# The biaxial strain in the (001) plane that gives Sr2SnO4 (I4/mmm) a chosen volume per atom

The task is to find a biaxial strain in the (001) plane for Sr2SnO4 (I4/mmm). At that biaxial strain in the (001) plane, the volume per atom should be 14.52 Å³, within 0.04 Å³. Calculations with r2SCAN in VASP 6.6.1 answer this. The settings at which a calculation may be performed are restricted to -2, -1, 0, +1 and +2 %.

At +2 %, the first run yields 15.33 Å³. So far the result was too high. It is known that stretching a crystal usually gives it more volume. That pointed to +1 % as the next setting. The run gave 15.13 Å³. A linear estimate puts the target near −2.1 %. The nearest setting available is −2 %. There the result is 14.52 Å³. This result is within the tolerance. In total the search used three runs.